For Ge11Sn5 (P3m1), we searched for the pressure that brings the density to 5.609 g/cm³, allowing a deviation of 0.020 g/cm³, using PET-MAD-S 1.6 as implemented in UPET. Runs are available at 0, 1, 2 and 3 GPa and at no other settings.

Our first calculation was done at 0 GPa. It yields 5.379 g/cm³. The value so far is too low. Since pressure raises the density, the next run moved to 2 GPa, which gave 5.572 g/cm³. The result moved toward the target without reaching it, so the next run goes further, to 3 GPa. It yields 5.660 g/cm³. The search ends without a match. Settings 2 GPa and 3 GPa are neighbours, and their results bracket the target of 5.609 g/cm³ without either falling within the tolerance. The closest is 2 GPa, with 5.572 g/cm³. Interpolating linearly between them puts the target at roughly 2.4 GPa.